This section determines the pressure at which Co2SiO4 (spinel) attains a lattice parameter a of 8.052 Å, within 0.008 Å, using rigid-ion Morse calculations carried out in LAMMPS 22 Jul 2025. Calculations are available at 0, 4, 8 and 12 GPa and at no other settings.

Starting at 0 GPa gives a value of 8.157 Å.

It is known that pressure usually shortens the lattice parameters. Given a value that is too high, the search turns to 8 GPa, where the result is 8.046 Å. Since this falls within the tolerance, the search is complete.